Among 11 crystals of space group Imm2 that contain tin, we look for a maximum zone-centre phonon frequency without LO shift of 478.2 cm⁻¹, to within 6.0 cm⁻¹, running GFN1-xTB in tblite 0.8.0 for one candidate after another. Earlier calculations give the mean nearest-neighbour distance of each candidate:

| candidate | mean nearest-neighbour distance (Å) |
|---|---|
| Si4Ge5Sn | 2.4633 |
| Si7Sn3 | 2.4425 |
| Si3Ge2Sn | 2.4620 |
| Si5Ge7Sn2 | 2.4663 |
| Ge9Sn | 2.4986 |
| Si4GeSn | 2.4545 |
| SiGe5Sn4 | 2.5549 |
| Si2Sn | 2.4469 |
| Si4GeSnC4 | 2.0007 |
| Si3Ge5Sn2 | 2.4702 |
| Si2Ge3Sn | 2.4777 |

Guiding the choice is a trend from earlier results for crystals of space group Imm2 that contain tin: those with a larger mean nearest-neighbour distance mostly have a lower maximum zone-centre phonon frequency without LO shift.

With Si3Ge2Sn as the starting point, the result is 418.1 cm⁻¹.

That is too low, so a crystal with a smaller mean nearest-neighbour distance is next: Si7Sn3, whose mean nearest-neighbour distance is 2.4425 Å. It gives 478.9 cm⁻¹.

That matches the target of 478.2 cm⁻¹, so this is the crystal the search was looking for. Total: two runs.